For VCrPt4 (C2/m), the task is to tune the thickness of a film with (100) faces until the mean nearest-neighbour distance is 2.6939 Å, within 0.0004 Å. Each setting is calculated with MACE-MPA-0 in MACE. Only the settings 4.2, 8.4, 12.6 and 16.8 Å are available for runs.

A first run at 12.6 Å yields 2.6927 Å. This is too low. A single run says nothing about which way the value moves, so we tried 4.2 Å as well and got 2.6839 Å. The last step went the wrong way, so the next run is at 16.8 Å, on the other side. It gives 2.6937 Å. That meets the target of 2.6939 Å within the tolerance, which ends the search after three runs.